The question is which of 11 crystals of space group Pm that contain nitrogen has a formation energy of −0.2375 eV/atom, to within 0.0500 eV/atom. The formation energy is calculated for one candidate at a time with VASP at the PBE level. The table below lists the volume per atom of each candidate, taken from calculations carried out previously.

| candidate | volume per atom (Å³) |
|---|---|
| Y4Sc2AlInN8 | 12.9 |
| YScAlN3 | 11.8 |
| GeSn5N8 | 16.2 |
| Al3GaIn4N8 | 13.4 |
| AlGa3In4PN7 | 14.6 |
| YScGaN3 | 12.3 |
| YScBN3 | 13.1 |
| YScInN3 | 13.2 |
| Sc4Ga3PN8 | 12.8 |
| ScIn2BN4 | 13.0 |
| HfSi5N8 | 11.6 |

Which candidate to try is decided with reference to crystals of space group Pm that contain nitrogen, for which earlier work shows that a larger volume per atom is mostly accompanied by a higher formation energy.

1. We begin with GeSn5N8, which gives 0.2926 eV/atom.
2. To lower the result, a candidate with a smaller volume per atom is needed, and AlGa3In4PN7 (14.6 Å³) is calculated next, giving −0.2141 eV/atom.

This crystal therefore meets the requirement, and the search is complete.